**Finding the biaxial strain in the (110) plane that gives AlCuS2 (I-42d) the wanted in-plane stress**

At which biaxial strain in the (110) plane does the in-plane stress of AlCuS2 (I-42d) come to 4.497 GPa, within 0.500 GPa? Calculations with PBEsol in the unnamed plane-wave code answer this. Runs can only be set up at the following settings: -3, -1.5, +1.5 and +3 %.

The search begins at -1.5 %, which gives -2.406 GPa. So far the result is too low, and it is known that more stretching needs more tensile stress. The search therefore continues with +1.5 % and obtains 2.345 GPa. Next, a linear estimate from the last two runs gives about +2.9 %, so the run is made at +3 %. It gives 4.596 GPa. With this, the result is within the tolerance and we stop after three runs.